**Tuning the minimum direct gap of AlInSbP (R3m) by biaxial strain in the (0001) plane**

We looked for the biaxial strain in the (0001) plane at which AlInSbP (R3m) has a minimum direct gap of 0.68 eV, to within 0.01 eV, using r2SCAN+D3(BJ) in VASP 6.6.1. Only the settings -2, -1, 0, +1 and +2 % were available for the runs.

Starting at 0 %, we obtained 0.57 eV. The value was below the target. Since the direction was not yet known, we tried −2 % next and got 0.68 eV. The value was within the tolerance, so we stopped after two runs.